# Picking a candidate from crystals that contain silicon with a given effective hole mass

We have 10 crystals that contain silicon and want the one whose effective hole mass is 0.50 mₑ, give or take 0.09 mₑ. Each candidate is calculated separately with PBE in CP2K. From earlier calculations we already know the minimum direct gap of each candidate:

| candidate | minimum direct gap (eV) |
|---|---|
| Si7Ge5 (P3m1) | 0.350 |
| Si2GeSnO8 (C2) | 3.309 |
| TaInSi2O8 (I-4m2) | 3.764 |
| Ti2Si3C5 (R3m) | 0.740 |
| LuYSi2O7 (C2) | 4.780 |
| HfSi2Ge3N8 (Pm) | 2.300 |
| Si7GeC8 (R3m) | 3.202 |
| ZrSi2SnO8 (I-4m2) | 2.192 |
| Si11C (C2) | 0.452 |
| Si4GePbN8 (Pm) | 1.787 |

Earlier results for crystals that contain silicon show that those with a larger minimum direct gap mostly have a larger effective hole mass. That is a useful guide when choosing the next candidate. The calculation for Si4GePbN8, the first candidate, gives 1.50 mₑ. The result is above the target, so I moved to a crystal with a smaller minimum direct gap, namely Si7Ge5 (0.350 eV). That gives 0.15 mₑ. Fitting a straight line to the last two results gives a minimum direct gap of about 0.723 eV. The remaining candidate closest to that is Ti2Si3C5 (0.740 eV), and it comes out at 0.53 mₑ. So this crystal is the one, found after three runs.